For Sr2CaTi3O9 (P4/mmm), the pressure is changed until the change in volume per atom comes to -3.048 %, within 0.100 %. Method: PET-MAD-S 1.6. Program: UPET. Runs are available only at 1.5, 3, 4.5 and 6 GPa.

Run 1 at 4.5 GPa gives -2.346 %. Too high. A second run at 6 GPa shows which way to go. It gives -3.068 %. This is within the tolerance. The search ends.